Sought: the strain along [001] under uniaxial stress that gives TiNb5W2C4 (Pm) a density of 9.513 g/cm³, within 0.006 g/cm³. All runs were made with PET-MAD-S 1.6 in UPET. No settings other than -0.8, 0, +0.8 and +1.6 % were considered in the calculations.

A first run is made at 0 %. It gives 9.530 g/cm³.

The next run used +1.6 %, which gave 9.466 g/cm³. This setting was chosen on the side indicated by physics, since stretching a crystal usually lowers its density and the preceding value was too high.

By a linear estimate from the last two runs, the target lies at about +0.42 %. The run is made at the nearest available setting, +0.8 %, and gives 9.499 g/cm³.

Between the neighbouring settings 0 % and +0.8 % the result passes through the target 9.513 g/cm³, but neither setting gives a value within the tolerance. A straight line through the two results meets the target at about +0.44 %. The closer setting is +0.8 %, with 9.499 g/cm³.